This section determines the biaxial strain in the (001) plane for which the in-plane stress of MgAuSb (half-Heusler) is 1.6 GPa within 0.2 GPa. All runs use r2SCAN in VASP. Runs are available at -2, -1, +1 and +2 % and at no intermediate or further settings.

At +1 %, the first calculation gives 0.9 GPa. The result so far is too low. Since more stretching needs more tensile stress, the next run used +2 %, which gave 1.7 GPa. The result is within the tolerance, which ends the search. In total, two runs were needed. Interpolated between the calculated points, the setting for exactly 1.6 GPa is about +1.88 %.